### A search of crystals that contain sodium for a prescribed effective hole mass

Among 11 crystals that contain sodium, we seek a crystal whose effective hole mass equals 0.31 mₑ to within 0.04 mₑ. Candidates are calculated one after the other with PBE+D3, using CP2K. For each candidate, the table below gives the band gap obtained in previous calculations.

| candidate | band gap (eV) |
|---|---|
| K5NaSe3 (P-62m) | 1.1 |
| KNaAgI3 (Pmm2) | 2.2 |
| NaTlSb2S4 (C2/m) | 0.4 |
| Na7LiSe4 (P-43m) | 2.1 |
| BaNa3Sr2P3 (Amm2) | 1.3 |
| Na3HI2 (P4/mmm) | 3.3 |
| NaTlSb2Se4 (C2/m) | 0.3 |
| Na3Li5Se4 (P-43m) | 2.7 |
| Na2Li2SeS3 (P3m1) | 0.8 |
| NaTlSb2Te4 (C2/m) | 0.5 |
| NaAlS2 (I4_1/amd) | 2.1 |

Earlier results for crystals that contain sodium show that those with a larger band gap mostly have a larger effective hole mass. This guides the choice of the next candidate.

1. Starting with NaTlSb2Se4, one obtains 0.21 mₑ.
2. This is too low, so a crystal with a larger band gap is taken next: NaTlSb2S4, with a band gap of 0.4 eV. It gives 0.29 mₑ.

This crystal is therefore the one sought, and the search ends.